Identification of a crystal with a prescribed Young's modulus among crystals of space group P4/mmm that contain platinum

The task is to identify which of 14 crystals of space group P4/mmm that contain platinum has a Young's modulus of 80 GPa within 7 GPa. Candidates are calculated one after another with PET-OMat-S, using UPET. The following table lists the volume per atom of the candidates as determined in earlier calculations.

| candidate | volume per atom (Å³) |
|---|---|
| Al5PtW2 | 15.372 |
| Sr2VPtO6 | 12.571 |
| Fe5Ni3Pt2 | 12.230 |
| Co9Ni2Pt | 11.283 |
| Ga2PdPt | 15.258 |
| Fe3Co2Pt | 12.316 |
| ZnAl3Pt12 | 15.055 |
| ZnPt | 14.619 |
| CrFePt2 | 13.319 |
| MnFeCo2Ni2Pt2 | 12.489 |
| MgTiPt2 | 15.852 |
| PtGeTeSe | 21.666 |
| LuIn2Pt | 21.302 |
| Mn3Ni8Pt | 11.709 |

The choice of the next candidate was guided by earlier results for crystals of space group P4/mmm that contain platinum, according to which the Young's modulus mostly falls as the volume per atom rises.

A first calculation is performed for Al5PtW2 and yields a Young's modulus of 200 GPa.

As the value exceeds the target, a candidate with a larger volume per atom is chosen, namely LuIn2Pt (21.302 Å³), which yields 79 GPa.

This is within the tolerance of the target, 80 GPa, and this crystal is therefore identified as the one sought. The search ended after two runs.